**Finding the pressure that gives WS2 (R3m) a chosen static permittivity**

Our question: at what pressure does the static permittivity of WS2 (R3m) reach 11.81, within 0.06? We answer it with PBE+D3(BJ) calculations in VASP 6.6.1. The available settings are 0, 1.5, 3 and 4.5 GPa. No values in between can be computed here.

The first run is at 3 GPa. It gives 12.66.

That is too high. One run does not tell us which way to go. So we make a second run, at 0 GPa. It gives 11.82. The result lies within the tolerance. The search is over after two runs.